### Which of the crystals that contain arsenic reaches a given estimated Vickers hardness

We calculate the estimated Vickers hardness of 9 crystals that contain arsenic one by one with r2SCAN in the unnamed code until one reaches 6.3 GPa within 0.1 GPa. The following table shows the formation energy of each candidate, taken from earlier calculations.

| candidate | formation energy (eV/atom) |
|---|---|
| Al5GaAs6 (P31m) | −0.596 |
| Al4SbAsP2 (Pm) | −0.533 |
| InAs (zinc blende) | −0.395 |
| Al5AsP3N (Imm2) | −0.717 |
| In3AsP2 (Imm2) | −0.378 |
| Al6SbAs5 (P3m1) | −0.548 |
| Ga3AlAs4 (P-4m2) | −0.498 |
| Al5InAs6 (Pmm2) | −0.585 |
| GaInAs2 (R3m) | −0.392 |

Earlier results establish a rule that holds for crystals that contain arsenic: as the formation energy rises, the estimated Vickers hardness mostly falls. This rule steers the search.

For the first candidate, InAs, the calculation yields 4.3 GPa. Since the result is too low, the next candidate has a lower formation energy. We choose Al5GaAs6 (−0.596 eV/atom) and obtain 6.7 GPa. From a linear estimate through the last two results, the target lies at a formation energy of about −0.562 eV/atom. The closest remaining crystal, Al6SbAs5 (−0.548 eV/atom), gives 6.4 GPa. The result matches the target within the tolerance, which identifies this crystal as the one sought.